In this exercise, the elastic constant C33 of 10 crystals of two elements is calculated one candidate at a time, using MACE-MPA-0 in MACE, until one comes within 10.0 GPa of 412.6 GPa.

Earlier calculations have already provided the volume per atom for all the candidates, which are listed here.

| candidate | structure | volume per atom (Å³) |
|---|---|---|
| Ge3N4 | P31c | 12.8 |
| Al5Co | R-3c | 14.4 |
| WB2 | P6/mmm | 8.8 |
| GeC | wurtzite | 12.4 |
| BeTe | wurtzite | 23.4 |
| NiRu5 | P-6m2 | 13.5 |
| ZnO | wurtzite | 12.4 |
| SiO2 | P3_121 | 13.4 |
| ThPd3 | P6_3/mmc | 18.7 |
| Si5Sn | P3m1 | 22.8 |

For crystals of two elements, previous calculations suggest that as the volume per atom rises, the elastic constant C33 tends to fall. We choose the next candidate on that basis. We start with SiO2. Its elastic constant C33 is calculated to be 92.9 GPa. To bring the value up, we pick a crystal with a smaller volume per atom: WB2, at 8.8 Å³. This gives 419.3 GPa. This is the crystal we were looking for, so the search stops here.